Finding the biaxial strain in the (10-10) plane that gives InN (wurtzite) a target volume per atom

We ask at which biaxial strain in the (10-10) plane the volume per atom of InN (wurtzite) reaches 15.377 Å³, within 0.040 Å³. We answer this with AM05 calculations in SIESTA. Calculations are available only at -4.5, -3, -1.5 and 0 %.

The initial setting is 0 %. It yields 15.882 Å³.

The result to date is too high. The next step follows from the fact that stretching a crystal usually gives it more volume. Setting -1.5 % gives 15.615 Å³.

Fitting a straight line to the last two points gives roughly -2.8 %. The nearest setting we can use is -3 %. It returns 15.352 Å³.

It matches 15.377 Å³ within the tolerance. The search ends after three runs.